Calculations at the PBE level with GPAW were used to find the pressure for which the volume per atom of MoTeO6 (P4/mmm) equals 13.41 Å³ to within 0.06 Å³. The available settings are restricted to 0, 5, 10 and 20 GPa.

The first calculation, performed at 0 GPa, yielded 13.72 Å³. The value obtained so far was too high. Since pressure lowers the volume per atom, the search moved to 5 GPa, which gave 13.38 Å³. Agreement within the tolerance was thereby reached after two runs, and the search was ended.